## Finding the biaxial strain in the (010) plane that gives SiSn3O8 (Pmmm) a chosen effective hole mass

For SiSn3O8 (Pmmm), which biaxial strain in the (010) plane gives an effective hole mass of 2.00 mₑ? Within 0.02 mₑ is close enough. Calculations with PBE in the unnamed code will tell. Calculations can be run at -2, -1, 0, +1 and +2 %, and at no other setting.

To begin, we take 0 %. This yields 1.86 mₑ. The value is below the target. To find out which way to move, we add a run at +1 %. This gives 1.99 mₑ. This is within the tolerance, so the search ends.